The task is to find a crystal among 9 elemental crystals whose elastic constant C44 is 32.20 GPa. A deviation of 4.00 GPa is allowed. We calculate one candidate after another with PET-MAD-S 1.6 in UPET 0.3.1. We start from known values. The table shows the mean nearest-neighbour distance of each candidate, taken from earlier calculations.

| candidate | structure | mean nearest-neighbour distance (Å) |
|---|---|---|
| Te | P3_221 | 2.8311 |
| Sc | fcc | 3.2987 |
| W | bcc | 2.7458 |
| Fe | fcc | 2.4033 |
| Sr | bcc | 4.1679 |
| Zr | bcc | 3.1110 |
| Ag | fcc | 2.9121 |
| Ca | bcc | 3.8165 |
| Mg | bcc | 3.0800 |

We know something about elemental crystals from earlier results. When their mean nearest-neighbour distance rises, their elastic constant C44 mostly falls. So a candidate with a larger mean nearest-neighbour distance likely has a lower elastic constant C44.

We start with Mg. The result is 42.81 GPa. The result is above the target. The next candidate should have a larger mean nearest-neighbour distance. We take Zr, whose mean nearest-neighbour distance is 3.1110 Å. It gives 32.16 GPa. The value agrees with 32.20 GPa within the tolerance. So this crystal is the one we wanted.